Which of 12 crystals of space group Pc that contain oxygen has a formation energy of −2.244 eV/atom, to within 0.040 eV/atom? The formation energy is calculated for one candidate after another with PBE+U in VASP 6.6.1. The table gives the known mean atomic mass of every candidate.

```
candidate	mean atomic mass (u)
Tl2CoSiO4	70
K2CoSiO4	29
K6TiCrO7	30
LiCrGe3O8	31
Rb6TiVO7	48
FeCu2O3	38
NaMn4AgO8	34
Li3V2TlO6	35
Na6TiVO7	23
K6TiVO7	30
MnAg2SnO4	57
Cs6TiVO7	67
```

For crystals of space group Pc that contain oxygen, earlier results indicate that formation energy is mostly higher where mean atomic mass is higher. The search uses this to pick candidates.

1. The search begins with LiCrGe3O8, which gives −2.090 eV/atom.
2. Since the result is too high, K2CoSiO4 is chosen next for its lower mean atomic mass of 29 u, and it gives −2.345 eV/atom.
3. The value lies below the target. A candidate with a higher mean atomic mass is needed. K6TiCrO7, at 30 u, gives −2.248 eV/atom.

This crystal is the one that was looked for, and the search ends here.